The question is which biaxial strain in the (10-10) plane gives ZrTi4N5 (R-3m) a density of 5.625 g/cm³, with a tolerance of 0.009 g/cm³. LAK calculations in VASP 6.6.1 settle it. The available settings are -0.8, 0, +0.8 and +1.6 %. No other setting can be run.

The first run, at 0 %, gives 5.689 g/cm³.

It is known that stretching a crystal usually lowers its density. Because the current value is too high, the next run used +1.6 % and obtained 5.566 g/cm³.

The last two runs, joined by a straight line, point to about +0.83 %. At +0.8 %, the nearest available setting, the result is 5.627 g/cm³.

Since the result is within the tolerance, the search ends.